# Finding the pressure at which TiAl6Ni (C2/m) reaches a target volume per atom

For TiAl6Ni (C2/m), the aim is to find the pressure at which the volume per atom comes to 13.949 Å³, within 0.050 Å³, using LDA calculations in CP2K 2026.2. Only the settings 0, 2.5, 5 and 10 GPa were available for the runs.

With 0 GPa as the first setting, the result is 14.215 Å³. It is known that pressure lowers the volume per atom. With the present value too high, the next run therefore uses 5 GPa, which yields 13.652 Å³. Drawing a straight line through the last two results puts the target at about 2.4 GPa, so the next run is at 2.5 GPa, the nearest setting available. It gives 13.920 Å³. The tolerance is satisfied at this point, which concludes the search.